We want to find the strain along [11-20] under uniaxial stress at which SnC (P6_3mc) has a transverse strain of -0.143 %, allowing a tolerance of 0.030 %. The calculations use r2SCAN in VASP 6.6.1. The calculations are restricted to the following settings: -1.6, -0.8, +0.8 and +1.6 %.

We begin at -1.6 %, which yields 0.323 %.
Because a crystal that is stretched in one direction usually shrinks across it, a result that is too high tells us which side of the range to try next. We therefore choose +0.8 % and obtain -0.164 %.
Since this matches the target of -0.143 % within the tolerance, no further runs are needed.